To find a crystal with a maximum zone-centre phonon frequency without LO shift of 315.8 cm⁻¹ (within 10.0 cm⁻¹) among 9 crystals that contain niobium, I ran PBE calculations in CP2K, one candidate after another.

Here are the candidates with their mean atomic mass, which we already know:

| candidate | structure | mean atomic mass (u) |
|---|---|---|
| Zr2NbV2Re | C2/m | 93.9 |
| NbB2 | P6/mmm | 38.2 |
| TiNbSi2 | Immm | 49.2 |
| NbSi2 | I4/mmm | 49.7 |
| TaNbC2 | P-3m1 | 74.5 |
| NbMoGe4 | P4/mmm | 79.9 |
| NbP | rock salt | 61.9 |
| NbN | zinc blende | 53.5 |
| NbW | Cmmm | 138.4 |

For crystals that contain niobium, previous results suggest that where the mean atomic mass is higher, the maximum zone-centre phonon frequency without LO shift is mostly lower. I let that guide the search. First up was NbP, at 279.9 cm⁻¹. That is too low, so the next candidate had a lower mean atomic mass: NbSi2, at 49.7 u. It gave 322.9 cm⁻¹. This crystal fits the target, so no further candidates needed checking.